This search goes through 13 crystals that contain tin until one reaches a maximum zone-centre phonon frequency without LO shift of 171.89 cm⁻¹ within 20.00 cm⁻¹. Calculations use SevenNet-l3i5 in SevenNet, one candidate at a time.

Earlier calculations give the following values of volume per atom for the candidates.

| candidate | structure | volume per atom (Å³) |
|---|---|---|
| In2AuSn | P3m1 | 26.0 |
| GeSnTeSe | R3m | 28.6 |
| Ba3ZrSnPbO9 | Amm2 | 15.5 |
| HfSn3Se8 | I-42m | 26.2 |
| Cu3Ag3Sn2 | Pmm2 | 17.1 |
| CaSn2PbO6 | Pmm2 | 14.0 |
| GaNi6Sn | P-6m2 | 12.2 |
| SnSiO4 | I4_1md | 10.3 |
| CaZr2SnS6 | P4/mmm | 24.7 |
| InCoAu2Sn | P3m1 | 20.7 |
| V6InSn | Pm-3 | 15.5 |
| Ga2Pt3Sn2 | Cm | 19.6 |
| ZrGe2SnO6 | Pm | 14.4 |

Among crystals that contain tin, a larger volume per atom has mostly gone with a lower maximum zone-centre phonon frequency without LO shift in earlier results. The search uses this to pick candidates.

Starting with CaSn2PbO6, we obtain a maximum zone-centre phonon frequency without LO shift of 711.37 cm⁻¹. Too high. The next candidate, HfSn3Se8, has a larger volume per atom of 26.2 Å³ and gives 212.80 cm⁻¹. Above the target, so the search turns to a larger volume per atom. GeSnTeSe, at 28.6 Å³, yields 162.97 cm⁻¹. With this result, the sought crystal is found and the search is complete.